# Tuning the volume per atom of BiS2 (C2/m) through the share of Bi replaced by Sb

The aim of this part of the work was to locate the share of Bi replaced by Sb for which the volume per atom of BiS2 (C2/m) equals 23.79 Å³ within a tolerance of 0.01 Å³. The calculations were carried out with r2SCAN+D3(BJ) in VASP 6.6.1. Since runs are possible only at 0, 25, 50, 75 and 100 %, the answer is restricted to these values.

An initial calculation at 0 % yields 23.98 Å³. With the first run at the edge of the range giving too high a value, the search could continue in one direction only, and the run at 25 % then gave 23.93 Å³. The straight line defined by the last two results crosses the target at approximately 95 %, so the next run was made at 100 %, the nearest available setting. It yields 23.77 Å³. Since the target falls between the values obtained at 25 % and 100 %, we chose 75 %, which lies between them, and obtained 23.82 Å³. The search closed without success. Of the two adjacent settings 75 % and 100 %, whose results enclose the target of 23.79 Å³, 100 % comes nearer with 23.77 Å³, but still lies outside the tolerance, as does the other. Interpolating linearly between them gives about 90 % for the target.